Which of 9 sheets that contain tellurium has an ionisation energy of 4.872 eV, within 0.020 eV? The ionisation energy is calculated with PBEsol+D3 in SIESTA, one candidate at a time. All structures had first been relaxed, using PBE+D3(BJ).

Earlier calculations give the band gap of each candidate:

\begin{tabular}{lrr}
\hline
candidate & form & band gap (eV) \\
\hline
BiSb5Te6Se3 & single layer & 0.726 \\
Bi2Sb2Te3Se3 & single layer & 0.745 \\
GaTe & 3 layers & 0.662 \\
BiSb3Te6 & single layer & 0.829 \\
BiSbTeSe2 & single layer & 0.911 \\
In2Te5 & single layer & 1.067 \\
As2Te3 & single layer & 0.680 \\
BiSb3Te4Se2 & 2 layers & 0.424 \\
BiSbTe3 & single layer & 0.889 \\
\hline
\end{tabular}

In earlier results for sheets that contain tellurium, band gap and ionisation energy mostly rise together, a larger band gap coming with a higher ionisation energy. The next candidate is chosen accordingly.

The search starts with BiSb3Te6: 5.046 eV.

This is more than the target, which points toward a smaller band gap. BiSb5Te6Se3, with 0.726 eV, gives 5.001 eV.

Through the last two results, a straight line meets the target near a band gap of 0.431 eV. BiSb3Te4Se2, with 0.424 eV, is closest of those left and gives 4.882 eV.

Being close enough to 4.872 eV, this crystal ends the search.